# Finding a crystal with a chosen band gap among crystals that contain barium

Problem: among 10 crystals that contain barium, find one with a band gap within 0.1 eV of 1.7 eV. Method: HSE06@PBE, in GPAW, calculating one candidate after another. Before these calculations, the structures were relaxed with a different method, PBEsol.

We already know the mean atomic mass of all candidates:

| candidate | mean atomic mass (u) |
|---|---|
| Ba2PbAs2O8 (P1) | 58 |
| Cs2Ba2BrCl5 (Cmmm) | 80 |
| BaSe (rock salt) | 108 |
| BaSrZrSnO6 (F-43m) | 53 |
| Ba2CaWO6 (Fm-3m) | 59 |
| Ba3PbTe4 (Pm-3m) | 141 |
| BaZrP2O8 (P-3m1) | 35 |
| KBaZrNbO6 (F-43m) | 46 |
| Ba2Zr7O16 (R-3) | 47 |
| Ba2IClF2 (P4mm) | 79 |

Earlier calculations on crystals that contain barium show that the band gap mostly decreases as the mean atomic mass increases. This rule, which we apply only to crystals that contain barium, guides the choice.

We start with BaSrZrSnO6. The calculation gives 6.2 eV.

The result is above the target. The next candidate should have a higher mean atomic mass, so we take Ba3PbTe4 (141 u) and obtain 1.6 eV.

This is the crystal we were looking for, so the search ends after two runs.